From a pool of 9 crystals that contain germanium, one candidate at a time is calculated with BLYP in SIESTA, with the goal of finding a minimum direct gap of 4.02 eV to within 0.10 eV.

The volume per atom of each candidate, known from earlier calculations, is listed below.

| candidate | structure | volume per atom (Å³) |
|---|---|---|
| Ga4GeO8 | C2/m | 11.9 |
| SiGeO4 | Cc | 15.4 |
| HfGeO3 | cubic perovskite | 14.2 |
| ZrGeO4 | P-4m2 | 11.6 |
| HfGeO4 | P-4m2 | 11.5 |
| CsRbGeF6 | F-43m | 20.6 |
| TiGeO4 | F-43m | 23.8 |
| ScTaPd2Ge2 | R3m | 19.6 |
| SiGeN2O | Cc | 13.6 |

The choice of candidates is guided by the observation, from earlier results for crystals that contain germanium, that a larger volume per atom tends to coincide with a larger minimum direct gap.

The initial calculation, for Ga4GeO8, returns a minimum direct gap of 1.49 eV. With the value too low, a larger volume per atom is sought, and ScTaPd2Ge2 (19.6 Å³) is selected. It returns 1.17 eV. The calculation for ScTaPd2Ge2 runs against the rule of thumb, moving away from the target, so the volume per atom cannot be the only guide. We continue with the remaining candidates. Since the result lies below the target, the next candidate should have a larger volume per atom. The choice is TiGeO4 (23.8 Å³), giving 3.98 eV. This crystal therefore meets the criterion of 4.02 eV, and the search concludes after three runs.